We search for the biaxial strain in the (10-10) plane that brings the density of La2O3 (P-3m1) to 6.83 g/cm³ ± 0.01 g/cm³. All runs use PBEsol in VASP. The available settings are -0.75, 0, +0.75 and +1.5 %. No other settings can be run.

First run: 0 %, giving 6.79 g/cm³. The current result is too low. It is known that stretching a crystal usually lowers its density. This points to -0.75 %, which gives 6.83 g/cm³. This value is within the tolerance of the target. The search took two runs in total.